# Searching over the biaxial strain in the (001) plane for a wanted mean nearest-neighbour distance in Ta (bcc)

The aim is to find the biaxial strain in the (001) plane at which Ta (bcc) has a mean nearest-neighbour distance of 2.902 Å, to within 0.001 Å. The runs use RPBE in SIESTA. Only a fixed set of settings can be run here: 0, +0.5, +1 and +1.5 %.

A first run at +1 % comes out at 2.898 Å. The value so far is too low. Since stretching a crystal usually moves its atoms apart, the next setting to try is +1.5 %. It gives 2.902 Å. This meets the target, and we stop.